rSCAN calculations in VASP are used to identify, among 11 crystals that contain carbon, a crystal whose maximum zone-centre phonon frequency without LO shift equals 411.87 cm⁻¹ within 60.00 cm⁻¹. One candidate is calculated at a time. The mean nearest-neighbour distance of each candidate, as known from earlier calculations, is listed in the following table.

| candidate | mean nearest-neighbour distance (Å) |
|---|---|
| Ca3SeC (Pm-3m) | 2.67 |
| SiSnC2 (P-4m2) | 1.98 |
| SrC2 (I4/mmm) | 1.76 |
| SnC (zinc blende) | 2.18 |
| BaC2 (I4/mmm) | 1.84 |
| ZrC (zinc blende) | 2.20 |
| MgC2 (I4/mmm) | 1.56 |
| TiC (zinc blende) | 2.04 |
| Ca3TeC (Pm-3m) | 2.71 |
| HfSiC2 (P3m1) | 1.94 |
| Ca3CS (Pm-3m) | 2.65 |

Earlier results for crystals that contain carbon show that a larger mean nearest-neighbour distance mostly goes with a lower maximum zone-centre phonon frequency without LO shift, and this trend is used to guide the choice of candidates.

1. For BaC2, chosen as the starting candidate, the maximum zone-centre phonon frequency without LO shift is found to be 1902.57 cm⁻¹.
2. The result lies above the target, and the next candidate is therefore Ca3TeC, whose mean nearest-neighbour distance is larger at 2.71 Å. A value of 344.84 cm⁻¹ is obtained.
3. The target is estimated at a mean nearest-neighbour distance of about 2.67 Å by a straight line through the last two points, and Ca3SeC, with 2.67 Å, is the closest remaining choice. It gives 378.56 cm⁻¹.

With this value, the target of 411.87 cm⁻¹ is reached, and this crystal was taken as the answer after three runs.